A substitution energy of 1.615 eV, within 0.300 eV, is the target for a search among 13 point defects in crystals that contain oxygen. Each candidate is calculated in turn with r2SCAN in the unnamed code. For each candidate, the change in volume per atom has been obtained in earlier calculations. The values are as follows.

```
candidate,crystal structure,defect,change in volume (%)
YGaO3,P6_3cm,"S-doped, cell of 30 atoms",4.5
SrSiO3,cubic perovskite,"Ge-doped, cell of 40 atoms",1.5
Ba2LaRuO6,P-1,"Co-doped, cell of 40 atoms",-1.4
ZnO,wurtzite,"Se-doped, cell of 36 atoms",2.5
La2Ti2O7,Cmc2_1,"Nb-doped, cell of 44 atoms",0.8
SiO2,P4_12_12,"Cd-doped, cell of 24 atoms",10.4
MgVO3,Cmcm,"Bi-doped, cell of 40 atoms",-0.8
CdO,rock salt,"Ga-doped, cell of 32 atoms",-1.0
CaCu2O3,Pmmn,"Sr-doped, cell of 48 atoms",1.1
WO3,P-42_1m,"F-doped, cell of 32 atoms",-0.3
CaRuO3,P6_322,"Na-doped, cell of 30 atoms",0.1
Sc2AlInO6,R3,"Cd-doped, cell of 40 atoms",3.3
Rh2WO6,P4_2/mnm,"Cr-doped, cell of 36 atoms",-1.5
```

The choice is guided by earlier results for point defects in crystals that contain oxygen, in which a larger change in volume per atom mostly came with a higher substitution energy.

1. The substitution energy of Na-doped CaRuO3, taken first, comes out as 3.508 eV.
2. With the result too high, Cr-doped Rh2WO6 is calculated next, as its change in volume per atom of -1.5 % is smaller. The value obtained is 1.579 eV.

This result is close enough to 1.615 eV, and the crystal is taken as the one sought. In total, two runs were made.